The question is which number of layers gives ZnCl2 (R-3m) a band gap of 4.26 eV, within 0.02 eV. It is answered by calculations with rev-vdW-DF2, carried out in VASP. Calculations are available only at the following settings: 1, 2, 3 and 4 layers.

The first setting tried is 1 layer, and the value there is 4.44 eV. With the first value too high at an end of the available range, all remaining settings lie on one side of it. Next comes 2 layers, at which the result is 4.25 eV. This value is acceptable, being within the tolerance, and the search concludes with two runs in all.